The aim is to find, among 12 crystals that contain indium, a crystal whose mean nearest-neighbour distance equals 2.5823 Å to within 0.0100 Å. Candidates are evaluated successively by r2SCAN+D3(BJ) calculations with VASP.

Known values of mean atomic mass for the candidates are given below.

```json
[
  {"candidate": "GaInTeSe2", "structure": "P3m1", "mean atomic mass (u)": 94},
  {"candidate": "AlIn4Sb2As3", "structure": "R3m", "mean atomic mass (u)": 95},
  {"candidate": "GaInTeSe", "structure": "P-6m2", "mean atomic mass (u)": 98},
  {"candidate": "InBBiAs", "structure": "R3m", "mean atomic mass (u)": 102},
  {"candidate": "GaInSe2", "structure": "P-6m2", "mean atomic mass (u)": 86},
  {"candidate": "Ga3InS4", "structure": "Cm", "mean atomic mass (u)": 57},
  {"candidate": "GaInSeS", "structure": "R3m", "mean atomic mass (u)": 74},
  {"candidate": "InSe", "structure": "R3m", "mean atomic mass (u)": 97},
  {"candidate": "In4Sb4Se3S", "structure": "Cm", "mean atomic mass (u)": 101},
  {"candidate": "In2As3P4N3", "structure": "P3m1", "mean atomic mass (u)": 52},
  {"candidate": "Ga3In5Se8", "structure": "P3m1", "mean atomic mass (u)": 88},
  {"candidate": "GaInSe3", "structure": "P6_3/mmc", "mean atomic mass (u)": 84}
]
```

Among crystals that contain indium, previous calculations indicate that a higher mean atomic mass generally accompanies a larger mean nearest-neighbour distance, and the selection is made accordingly.

The search starts with In4Sb4Se3S, which gives 2.6637 Å. With the result too high, GaInTeSe2 is selected for its lower mean atomic mass (94 u). Its calculated value is 2.7063 Å. Contrary to the rule of thumb, GaInTeSe2 moved the result away from the target. Evidently the mean atomic mass does not account for everything, and the search goes on. With the result too high, GaInSe3 is selected for its lower mean atomic mass (84 u). Its calculated value is 2.5821 Å. This identifies the crystal sought, and no further candidates need to be examined.